Objective: find the strain along [001] under uniaxial stress at which the mean nearest-neighbour distance of TiAl (P4/mmm) reaches 2.752 Å within 0.001 Å. Each run is an LDA calculation in CP2K. Runs are available only at the following settings: -1, -0.5, 0, +0.5 and +1 %.

Starting at −0.5 %, the result is 2.761 Å. This is above the target. One run does not show in which direction to move, so a second run is made at 0 %. It gives 2.757 Å. A straight line through the two most recent results crosses the target at approximately +0.63 %. Calculated at +0.5 %: 2.752 Å. This is within the tolerance, and the search ends.